### Selection by effective hole mass within crystals of four elements

Which of 10 crystals of four elements has an effective hole mass of 0.45 mₑ, to within 0.05 mₑ? To answer this, candidates are calculated one after another with PBE, using SIESTA 5.4.2. Prior to these calculations, the crystal structures had been relaxed with PBEsol. Earlier calculations provide the band gap for every candidate, as set out in the following table.

```
candidate	structure	band gap (eV)
LaYAl2O6	I-42m	3.687
Zn3Cd2SeS4	R3m	1.584
Y2ZrHfO7	Cm	4.559
Mg2Hg2TeSe3	Pm	0.420
CdSnSeS	R3m	0.609
Zn3AlGaO6	R3m	1.513
ScZn2Al3O8	R-3m	3.743
LiHf2SbO6	I-42m	1.792
YGaIn2N4	I-4	1.149
Y2AlIn2N5	R-3m	1.416
```

Among crystals of four elements, earlier results indicate that a larger band gap mostly goes with a larger effective hole mass. The selection of candidates is guided accordingly.

The search started from ScZn2Al3O8, for which the calculated effective hole mass is 1.34 mₑ. As the value is too high, the search moved to a smaller band gap, taking LiHf2SbO6 (1.792 eV). The outcome was 1.43 mₑ. For LiHf2SbO6, the rule of thumb did not hold: the result moved away from the target. Evidently more than the band gap is involved, and the search proceeds. Because the result is too high, a candidate with a smaller band gap followed, namely Mg2Hg2TeSe3 with 0.420 eV. The calculated value is 0.16 mₑ. From a linear estimate through the last two points, a band gap of about 0.733 eV is expected to meet the target. CdSnSeS, with 0.609 eV, lies closest, and it gave 0.48 mₑ. This crystal meets the requirement, and the search is accordingly closed.